To find which of 12 crystals that contain bismuth reaches a Fermi velocity of 6.57 ×10⁵ m/s within 0.20 ×10⁵ m/s, the candidates are calculated one by one with PBE in CP2K.

For all candidates, the known mean atomic mass is given in the following table.

```
candidate         mean atomic mass (u)
SnBi (CsCl type)                163.84
Cd2Bi (P-6m2)                   144.60
GaIr2Bi (P-6m2)                 165.79
TaBiS2 (R-3m)                   113.51
CuAgBi2 (Immm)                  147.34
AlBiAsP (Pmm2)                   85.46
HfPdBi (I4mm)                   164.63
PdBi (R-3m)                     157.70
PdBi (NiAs type)                157.70
MgRuBiP (R3m)                    91.33
LuYBiAs (R3m)                   136.94
TlBi2 (P6/mmm)                  207.45
```

For crystals that contain bismuth, earlier results indicate that a higher mean atomic mass usually comes with a higher Fermi velocity. The search uses this as a guide.

1. With Cd2Bi as the first candidate, the result is 9.63 ×10⁵ m/s.
2. Since the value is too high, a crystal with a lower mean atomic mass is chosen next. This is TaBiS2, with 113.51 u, and it gives 4.34 ×10⁵ m/s.
3. Linear estimation from the last two results gives a mean atomic mass of about 126.62 u. Of the remaining crystals, LuYBiAs, at 136.94 u, lies nearest, and it yields 6.69 ×10⁵ m/s.

The tolerance is satisfied, which identifies this crystal as the one the search was looking for.